Which of 11 crystals of space group Imma has a density of 2.838 g/cm³, within 0.200 g/cm³? The density is calculated with PBE in the unnamed code, one candidate at a time.

Known values of the mean atomic mass are given for all candidates in the following table.

```
candidate	mean atomic mass (u)
N	14
Si2O	24
HfPt2	190
Zn	65
Si2Ge3	55
NbSnSe4	88
P	31
K	39
ZrS2	52
H	1
BaH	69
```

Earlier results for crystals of space group Imma show that a higher mean atomic mass mostly goes with a higher density. This is used to guide the choice of candidates.

For Zn, the first candidate, a density of 4.411 g/cm³ is calculated.

The value exceeds the target. Next, ZrS2 is chosen for its lower mean atomic mass (52 u), and 4.059 g/cm³ is obtained.

A straight line through the last two results puts the target at a mean atomic mass of about 7 u. Of the remaining candidates, H comes nearest (1 u) and gives 0.490 g/cm³.

Too low a value calls for a higher mean atomic mass, and P, with 31 u, is calculated next, yielding 3.213 g/cm³.

A straight line through the last two results puts the target at a mean atomic mass of about 27 u. Of the candidates left, Si2O comes nearest, at 24 u. It gives 2.116 g/cm³.

On the basis of the results obtained and the rule by which the search was guided, the wanted crystal is expected to have a mean atomic mass between 24 u and 31 u. No untried candidate falls within this range, and the search is therefore closed without a match. The closest result, 3.213 g/cm³, was obtained for P.